The question was at which share of Se replaced by S the lattice parameter a of VCu3Se4 (P-43m) comes to 5.3183 Å, within 0.0100 Å. I answered it by calculations with PBEsol in VASP. Only the settings 0, 25, 50, 75 and 100 % can be run, and no values in between.

The starting point was 50 %, where the result was 5.4180 Å. Since the value was too high and the direction was not yet known, I made a second run at 100 %, obtaining 5.3208 Å. As this is within the tolerance, no further runs were needed. The search took two runs in total.